The question was at which biaxial strain in the (0001) plane the band gap of AlGa2InO6 (R3) would come to 2.294 eV, with a tolerance of 0.010 eV. Calculations with PW91 in SIESTA 5.4.2 were used to answer it. The crystal structures had been relaxed beforehand with PBE. Runs could be carried out only at -0.5, 0, +0.5 and +1 %.

Starting at -0.5 %, the calculation returned 2.351 eV. The first result, obtained at the end of the available range, was too high. Only one direction was left to search, and 0 % was tried next. It gave 2.287 eV. This was close enough to the target, and we stopped the search at that point. An interpolation between the runs gave about -0.055 % as the setting for exactly 2.294 eV.